Among 9 crystals of space group Im-3m, we searched for one with a density of states near the Fermi level of 0.514 states/eV per atom to within 0.030 states/eV per atom. Each candidate was calculated in turn with PBE as implemented in CP2K 2026.2. The crystal structures had been relaxed beforehand with a different method, PBEsol. The mean atomic mass of each candidate is already known and is listed below.

```json
[
  {"candidate": "Mn3AlNi4", "mean atomic mass (u)": 53},
  {"candidate": "Mn3Co5", "mean atomic mass (u)": 57},
  {"candidate": "CoRu7", "mean atomic mass (u)": 96},
  {"candidate": "Mn3Fe5", "mean atomic mass (u)": 56},
  {"candidate": "RuW7", "mean atomic mass (u)": 173},
  {"candidate": "Mn3AlPt4", "mean atomic mass (u)": 122},
  {"candidate": "AgMo7", "mean atomic mass (u)": 97},
  {"candidate": "Ti3Ni5", "mean atomic mass (u)": 55},
  {"candidate": "WMo7", "mean atomic mass (u)": 107}
]
```

For crystals of space group Im-3m, earlier results indicate that the density of states near the Fermi level is mostly lower where the mean atomic mass is higher. The choice of candidates follows this trend.

Ti3Ni5 was calculated first and gave a density of states near the Fermi level of 1.161 states/eV per atom. Since the value was above the target, we chose a crystal with a higher mean atomic mass. The choice was WMo7, at 107 u, which gave 0.534 states/eV per atom. It is therefore the crystal that was looked for. The search required two runs.